Target: a mean nearest-neighbour distance of 1.978 Å ± 0.001 Å for MgZnO2 (P3m1). The setting varied is biaxial strain in the (0001) plane, and each run is a PBEsol calculation in Quantum ESPRESSO 7.5. The available settings are limited to -2, -1, 0, +1 and +2 %.

The search begins at 0 %, which yields 1.972 Å.
It is known that stretching a crystal usually moves its atoms apart. As the value at this point was too low, +1 % was chosen next and returned 1.978 Å.
The result falls within the tolerance, which completes the search.